Finding a target density in crystals that contain vanadium

We search 10 crystals that contain vanadium for one with a density of 11.1 g/cm³, within 0.2 g/cm³. Each candidate is calculated separately with LDA in VASP. Known values of the mean atomic mass for the candidates:

```json
[
  {"candidate": "ZrVSi", "structure": "P4/nmm", "mean atomic mass (u)": 56.75},
  {"candidate": "VW2MoSi8", "structure": "P4/mmm", "mean atomic mass (u)": 61.60},
  {"candidate": "VIr3O8", "structure": "C2/m", "mean atomic mass (u)": 62.97},
  {"candidate": "VCrO4", "structure": "Cmmm", "mean atomic mass (u)": 27.82},
  {"candidate": "VMoP2", "structure": "P3m1", "mean atomic mass (u)": 52.21},
  {"candidate": "TaVCN", "structure": "P3m1", "mean atomic mass (u)": 64.48},
  {"candidate": "Ta2VSbO10", "structure": "Pm", "mean atomic mass (u)": 49.61},
  {"candidate": "VMn2AuO4", "structure": "Pmmm", "mean atomic mass (u)": 52.72},
  {"candidate": "VMoN2", "structure": "P-6m2", "mean atomic mass (u)": 43.73},
  {"candidate": "SrCaVO4", "structure": "I4mm", "mean atomic mass (u)": 34.66}
]
```

For crystals that contain vanadium, those with a higher mean atomic mass mostly have a higher density. We use this to choose the next candidate.

We calculate VCrO4 first and get 5.0 g/cm³.

That falls short. A higher mean atomic mass should help, so we take TaVCN with 64.48 u. It yields 11.0 g/cm³.

This crystal is the one we were looking for.